We want to know at which share of Se replaced by S the volume per atom of PbSe (rock salt) comes to 28.8 Å³, allowing 0.1 Å³ either way. r2SCAN calculations in VASP will tell us. The available runs cover 0, 25, 50, 75 and 100 %, and no other settings.

The calculation at 75 % comes out at 27.4 Å³. The result is too low, but a single run cannot tell us which way to move. A second run at 25 % gives 28.9 Å³. This lies within the tolerance of the target, so no further runs are needed. For exactly 28.8 Å³, interpolating between the runs gives a setting of about 28.3 %.